This workflow searches 10 crystals of space group P3m1 that contain selenium for a density of 7.27 g/cm³, accepting results within 0.10 g/cm³. Each candidate is calculated in turn with PBE+D3(BJ) in GPAW 26.7.0. The mean atomic mass of each candidate is already known and is listed below.

```
candidate     mean atomic mass (u)
Mo2Te2SeS                    93.02
Zr2Hf3Te4Se6                113.48
HfPd2Te4Se2                 117.74
ZrWTeSe3                    106.60
AlIn3Se4                     85.92
Al8Se5S3                     44.18
NbWSeS3                      75.32
Bi6TeSe5                    148.03
Y5AsTe3Se3                   94.93
Ga4Tl4Se5S3                  99.22
```

The search draws on a trend seen in earlier results for crystals of space group P3m1 that contain selenium, where a higher mean atomic mass mostly comes with a higher density.

1. The first candidate is Bi6TeSe5, with a calculated density of 8.26 g/cm³.
2. The result lies above the target. We therefore move to a lower mean atomic mass and try Zr2Hf3Te4Se6 (113.48 u), which gives 7.28 g/cm³.

This crystal meets the target of 7.27 g/cm³, which concludes the search after two runs.